Here it is shown how one of 11 crystals of four elements can be found with an effective hole mass within 0.060 mₑ of 1.648 mₑ. Each calculation is made with HLE16 in VASP and covers a single candidate. Before these calculations, the crystal structures had been relaxed with HSE06.

Before the search is started, the known values of band gap for the candidates are listed, taken from earlier calculations.

```
candidate   structure  band gap (eV)
Pb4TeSeS2        P2/m          1.306
BaCa3Sb2O        I4mm          1.399
Li2LaAlO4        C2/m          2.205
B8SbAsP6         Amm2          1.578
BaSr3Sb2O        I4mm          1.553
Pb8Te3SeS4         Pm          1.407
Zn2GeSnO6          R3          3.098
Cd2CuAg3I8         C2          3.000
Cd2Cu3AgI8         C2          2.822
CdCuAgI4          I-4          2.924
Si2GeSn3N8         Cm          1.564
```

Earlier results for crystals of four elements show that those with a larger band gap mostly have a larger effective hole mass. This is used to guide the choice of the next candidate. The first candidate is BaCa3Sb2O, for which an effective hole mass of 0.378 mₑ is obtained. This result is too low, so a crystal with a larger band gap is chosen next: Li2LaAlO4, whose band gap is 2.205 eV. It gives 1.688 mₑ. The target, 1.648 mₑ, is met within the tolerance, so the search ends with this crystal after two runs.